Among 10 crystals that contain ruthenium, one with a density of 5.978 g/cm³ to within 0.200 g/cm³ is sought. Each candidate in turn is calculated with rev-vdW-DF2 in CP2K.

The search can draw on the mean atomic mass of each candidate, already known and given in the table below.

| candidate | structure | mean atomic mass (u) |
|---|---|---|
| NiRu3 | Pmm2 | 90.5 |
| RuPbN2 | R3m | 84.1 |
| ZrRuP | P-62m | 74.4 |
| GaRu | CsCl type | 85.4 |
| NbRuSi | half-Heusler | 74.0 |
| BaRu2As2 | I4/mmm | 97.9 |
| RuS2 | P6_3/mmc | 55.1 |
| Al2Ru | Fddd | 51.7 |
| NbRu | CsCl type | 97.0 |
| RuMo | WC type | 98.5 |

Since earlier results for crystals that contain ruthenium mostly pair a higher mean atomic mass with a higher density, the candidates are chosen accordingly.

NiRu3 is taken first, with a result of 11.549 g/cm³. The result is too high. The next candidate therefore has a lower mean atomic mass: Al2Ru, at 51.7 u, which gives 6.109 g/cm³. With this result the search is complete after two runs, and this crystal is the one sought.